Determination of the biaxial strain in the (001) plane that sets the density of Si3Ge2SnN8 (C2)

This search looks for the biaxial strain in the (001) plane that gives Si3Ge2SnN8 (C2) a density of 4.89 g/cm³, allowing 0.01 g/cm³. All runs are done in SevenNet with SevenNet-l3i5. The available settings are restricted to -2, -1, 0, +1 and +2 %.

A first calculation at 0 % gives 4.82 g/cm³.

With the result too low, the search turns to the side indicated by physics: stretching a crystal usually lowers its density. Accordingly, -1 % is run next and returns 4.89 g/cm³. The value is within the tolerance. The search ends.